Reaching a chosen volume per atom in GaInAs2 (Cm) by adjusting the strain along [010] under uniaxial stress

We determine the strain along [010] under uniaxial stress at which the volume per atom of GaInAs2 (Cm) reaches 25.43 Å³ within 0.01 Å³, using PBEsol calculations in Quantum ESPRESSO. Within this study, simulations are restricted to -0.8, 0, +0.8 and +1.6 %.

Initially, at +1.6 %, the value is 25.53 Å³. Because stretching a crystal usually gives it more volume, a result that is too high points to 0 % as the next setting. This run gives 25.34 Å³.

Next comes +0.8 %, the setting closest to the linear estimate of about +0.76 %. It gives 25.44 Å³. Since this matches the target of 25.43 Å³ within the tolerance, no further runs are needed.